## Finding the biaxial strain in the (0001) plane that gives Sb2TeSe2 (R3m) its wanted mean nearest-neighbour distance

Calculations with PBE+D3(BJ) in VASP tell us at which biaxial strain in the (0001) plane the mean nearest-neighbour distance of Sb2TeSe2 (R3m) equals 2.890 Å within 0.002 Å. The available runs use -2, -1, 0, +1 and +2 %, and nothing lies in between.

Starting at 0 %, we find 2.909 Å.

So far the value is too high. We know that stretching a crystal usually moves its atoms apart. This points to -2 % as the next setting, and it yields 2.891 Å. That is close enough to the target of 2.890 Å, and the search ends here.